So here's the problem: for Al4Ni5Cu3 (P3m1), what pressure gives a lattice parameter a of 3.9786 Å, to within 0.0060 Å? We'll work it out with PBEsol calculations in SIESTA 5.4.2. The set of possible runs is limited to 0, 5, 10, 15 and 20 GPa.

The first run, at 15 GPa, gives 3.9252 Å.

The value so far is too low. We know that pressure usually shortens the lattice parameters, so the next setting should lie on the side that corrects this. That points to 5 GPa, which gives 3.9823 Å.

That meets the target of 3.9786 Å within the tolerance. The search took two runs in total.

Interpolating between the runs, we'd hit exactly 3.9786 Å at about 5.65 GPa.